For BN (zinc blende), the biaxial strain in the (111) plane giving a volume per atom of 5.813 Å³ (within 0.010 Å³) is determined by PBEsol calculations in Quantum ESPRESSO 7.5. The available settings are limited to -1, -0.5, 0, +0.5 and +1 %.

The first run, at 0 %, gives 5.867 Å³.

The value so far is too high. Since stretching a crystal usually gives it more volume, the next setting is -0.5 %, which gives 5.813 Å³.

This is within tolerance of the target, 5.813 Å³, and the search ends after two runs.